# Finding the biaxial strain in the (10-10) plane at which C (P6_3/mmc) reaches a target band gap

The question is at which biaxial strain in the (10-10) plane the band gap of C (P6_3/mmc) reaches 3.23 eV, within 0.03 eV. This can be answered with calculations using PBE in Quantum ESPRESSO. Runs can be set up at -4.5, -3, -1.5 and 0 %, but not at any setting other than these.

Starting at 0 %, the calculation gives 3.40 eV. At an end of the range, the first value was too high. There is nothing further out to try, so the search steps inward to -3 %, where the value is 3.07 eV. A linear estimate based on the last two runs suggests -1.5 %. The closest setting is -1.5 %, and the calculation there gives 3.24 eV. That counts as a match for the target, and the search is finished after three runs.